# ZrTiW3C5 (R3m): biaxial strain in the (0001) plane required for a target strain normal to the plane

At what biaxial strain in the (0001) plane does the strain normal to the plane of ZrTiW3C5 (R3m) come to 2.548 %, within 0.200 %? This is settled by calculations with PBEsol in VASP. Calculations are available only at -2.4, -1.2, +1.2 and +2.4 %.

A first calculation at +1.2 % gives −1.033 %. It is known that a crystal that is stretched in a plane usually gets thinner across it. As the current value is too low, the next run uses −1.2 % and gives 1.237 %. A linear estimate from the last two runs puts the target near −2.6 %. The closest setting available is −2.4 %, which gives 2.534 %. The result meets the target of 2.548 % within the tolerance, so the search stops here.

The runs described above are listed below in the order in which they were made.

```
strain (%),normal strain (%)
1.2,-1.033
-1.2,1.237
-2.4,2.534
```